We want to find the biaxial strain in the (001) plane at which Ni2AuSn (P4/mmm) has a volume per atom of 14.521 Å³, to within 0.009 Å³, using r2SCAN in the unnamed plane-wave code. Runs are only possible at the following settings: 0, +1.2, +2.4 and +3.6 %.

A first run at +3.6 % comes out at 14.628 Å³.

Our current value is too high. Physics points the way here: stretching a crystal usually gives it more volume. Following that, we moved to +2.4 % and obtained 14.569 Å³.

From a straight line through the previous two points, the target should lie at roughly +1.4 %. Running at the nearest setting, +1.2 %, gives 14.517 Å³.

This lies within the tolerance of the target, so the search ends here, after three runs.

The runs discussed so far are summarised below, from first to last.

| strain (%) | volume per atom (Å³) |
|---|---|
| 3.6 | 14.628 |
| 2.4 | 14.569 |
| 1.2 | 14.517 |